**Which biaxial strain in the (0001) plane gives GaBPN (P3m1) the c-axis lattice thermal conductivity at 300 K we want?**

I want the c-axis lattice thermal conductivity at 300 K of GaBPN (P3m1) to come to 82.4 W/(m K), within 0.3 W/(m K), and I search for the biaxial strain in the (0001) plane that achieves this with PET-OMat-S calculations in UPET. For this exercise, runs are possible at -3.6, -2.4, -1.2 and 0 % only.

I begin with 0 %, which yields 73.3 W/(m K).

Too low on the first run, at a setting that cannot be pushed further: so the remaining candidates all lie on one side. The next run uses -1.2 % and gives 78.4 W/(m K).

The linear estimate from the last two runs is about -2.1 %. I use -2.4 %, the nearest available setting, which gives 81.8 W/(m K).

The direction is right but the step was not large enough. I continue to -3.6 % and obtain 82.5 W/(m K).

The result lies within the tolerance, so I am done after four runs.